### Matching a chosen density within a set of crystals that contain iron

Goal of this workflow: among 12 crystals that contain iron, find one whose density is within 0.10 g/cm³ of 10.02 g/cm³. The candidates are calculated one at a time in LAMMPS 22 Jul 2025 at the EAM level.

We already have the mean atomic mass of all candidates. Here it is:

| candidate | mean atomic mass (u) |
|---|---|
| Fe2CoPd (I4/mmm) | 69.26 |
| Fe7Ni (C2/m) | 56.20 |
| Fe2Ni5 (C2/m) | 57.88 |
| Fe2Ni6Pd3Pt (Pmm2) | 81.52 |
| FeCoNi9Pt (P3m1) | 69.84 |
| Fe3CoNi8 (P2/m) | 58.00 |
| FeCo2 (CdI2 type) | 57.90 |
| Fe5Ni4Pt3 (Pm) | 91.60 |
| FeNi2Cu (P2/m) | 59.19 |
| Fe4CoNi5 (P4/mmm) | 57.58 |
| FeCo (Cmmm) | 57.39 |
| Fe2CoNiPd2 (Amm2) | 73.69 |

The search draws on a trend seen in earlier results for crystals that contain iron: a higher mean atomic mass mostly comes with a higher density.

First up is Fe2Ni5. The calculation gives a density of 9.12 g/cm³.

We need to go up, so we try Fe2CoPd, whose mean atomic mass of 69.26 u is higher. The calculation gives 9.21 g/cm³.

Below target. Going to a higher mean atomic mass, we calculate Fe2CoNiPd2 (73.69 u) and get 9.65 g/cm³.

A linear estimate from the last two results points to a mean atomic mass of roughly 77.42 u. We take Fe2Ni6Pd3Pt, at 81.52 u the nearest one left, and obtain 10.95 g/cm³.

Summary of the search: the results so far, together with the rule that steered it, place the wanted mean atomic mass between 73.69 u and 81.52 u. None of the candidates left untried falls within those bounds, so the search ends with no match. The closest value came from Fe2CoNiPd2, at 9.65 g/cm³.